The aim here is to find the biaxial strain in the (001) plane at which the mean nearest-neighbour distance of VWC2 (Pmm2) reaches 2.154 Å, within 0.001 Å. Calculations with PBEsol in VASP provide the answer. Runs are available at 0, +1, +2 and +3 % and at no other settings.

Starting at 0 %, the calculation returns 2.137 Å. So far the result is too low. Physics offers a guide here: stretching a crystal usually moves its atoms apart. Following that hint, the next run uses +1 % and yields 2.146 Å. A linear estimate from the last two runs points to roughly +1.9 %, so the next run uses the nearest available setting, +2 %, and yields 2.154 Å. The result sits close enough to the target to count as a hit, and the search finishes after three runs.